## Films with (010) faces with a desired electron affinity

This search identifies, among 11 films with (010) faces, a crystal whose electron affinity equals 3.89 eV within 0.06 eV, calculating one candidate at a time (PBE, GPAW). Structures were relaxed beforehand with r2SCAN. Each candidate's band gap, taken from earlier calculations, is listed in the table.

| candidate | crystal structure | film | band gap (eV) |
|---|---|---|---|
| Zn2BeSeS2(010) | Imm2 | 5.6 Å | 2.4 |
| In3SbP2(010) | Imm2 | 12.9 Å | 0.5 |
| Al4GaAs5(010) | Cm | 4.0 Å | 1.9 |
| SiGeSnN4(010) | P2_1/m | 7.9 Å | 0.2 |
| Si2Ge(010) | Imm2 | 11.7 Å, H-capped | 1.0 |
| Al2GaAs3(010) | Imm2 | 6.1 Å | 0.4 |
| Ta2O5(010) | Cmmm | 6.6 Å | 1.7 |
| CaC2(010) | C2/c | 8.2 Å | 2.1 |
| RbO(010) | Immm | 11.9 Å | 1.1 |
| Zn2SnO4(010) | Pbam | 14.6 Å | 1.3 |
| AlGaIn2P4(010) | Cm | 4.0 Å | 2.0 |

Guided by earlier results, in which films with (010) faces with a larger band gap mostly show a smaller electron affinity, the search proceeds accordingly.

1. The calculation begins with Al4GaAs5(010) and yields 3.66 eV.
2. The value is too low. Ta2O5(010), with a smaller band gap (1.7 eV), gives 3.86 eV.

This crystal is the one sought, and the search ends.